We search 9 crystals of space group P2/m for a minimum direct gap of 0.7 eV, allowing a tolerance of 0.1 eV. Each candidate is treated individually with VASP at the LAK level. The geometries used here were obtained from an earlier relaxation with PBE+D3(BJ). For every candidate, the mean atomic mass is available beforehand and is summarized in the table.

| candidate | mean atomic mass (u) |
|---|---|
| AgBiH4O4 | 38.5 |
| ZrPtSe4 | 100.4 |
| ZrSn3S8 | 58.7 |
| LiGaH4O4 | 14.5 |
| HfPtSe4 | 114.9 |
| HfPtS4 | 83.6 |
| GaAgH4O4 | 24.6 |
| Al2PBrCl2 | 39.3 |
| AgSbH4O4 | 29.8 |

The choice of the next candidate is informed by earlier results for crystals of space group P2/m, in which the minimum direct gap tends to be smaller where the mean atomic mass is higher. The search starts with HfPtS4, which gives 1.3 eV. The result being too high, the search proceeds to ZrPtSe4, whose mean atomic mass of 100.4 u is higher. It returns 0.7 eV. The target is reached by ZrPtSe4, which gives 0.7 eV, after two runs in total.